Using optB88-vdW in SIESTA, we look for the biaxial strain in the (001) plane at which the density of Al2Ru (I4/mmm) equals 6.032 g/cm³ to within 0.007 g/cm³. Only the settings -1, -0.5, 0, +0.5 and +1 % can be computed, and the search is restricted to these values.

The search begins at 0 %, with a result of 6.011 g/cm³. The result so far is too low, and stretching a crystal usually lowers its density. On that basis the search continues with −1 %, which returns 6.082 g/cm³. Following a straight line through the last two runs leads to roughly −0.30 %. The closest available setting, −0.5 %, yields 6.047 g/cm³. Settings −0.5 % and 0 % bracket the target of 6.032 g/cm³, but neither result lies within the tolerance, and there is no available setting between them. The best we can report is −0.5 %, which gave 6.047 g/cm³. Linear interpolation between the two places the target at about −0.29 %.

The table below lists all of the runs described above, in the order in which they were made.

```
strain (%)	density (g/cm³)
0	6.011
-1	6.082
-0.5	6.047
```